**Matching a target effective hole mass among crystals of space group R3**

Candidates from a set of 8 crystals of space group R3 are calculated one at a time with LDA in GPAW, until one shows an effective hole mass of 0.92 mₑ within 0.08 mₑ. Before these calculations, the crystal structures are relaxed with r2SCAN.

The following table gives the minimum direct gap of each candidate as obtained in earlier calculations.

| candidate | minimum direct gap (eV) |
|---|---|
| LuAlGa2O6 | 3.30 |
| Zn2SiSnO6 | 2.12 |
| Sc2GaInS6 | 1.52 |
| Zn2GeSnO6 | 1.46 |
| LuAlGa2Se6 | 0.40 |
| LuAlGa2S6 | 1.12 |
| CsHgAs3O6 | 1.82 |
| ScInBi2O6 | 3.16 |

In earlier results for crystals of space group R3, the effective hole mass is mostly larger where the minimum direct gap is larger. This guides which candidate we examine next. The first candidate, Zn2SiSnO6, gives 2.48 mₑ. This is too high, so we turn to a crystal with a smaller minimum direct gap: LuAlGa2Se6, with 0.40 eV, gives 0.76 mₑ. The value falls short of the target, and we choose LuAlGa2S6, whose minimum direct gap is larger at 1.12 eV. It gives 0.91 mₑ. This crystal therefore matches the target of 0.92 mₑ, and the search stops after three runs.